The task is to set the biaxial strain in its plane so that the film height of Sn2Pb2I7Br (single layer) is 3.776 Å, give or take 0.010 Å. We use PBEsol calculations in CP2K 2026.2. Only the following settings are possible for the runs: 0, +1, +2 and +4 %.

At 0 %, the first run gives 3.823 Å.

The search started at one end of the range, and the result was too high. That leaves only the settings on one side. I chose +1 % for the next run. The result was 3.772 Å. That is close enough to the target of 3.776 Å. The search stops here.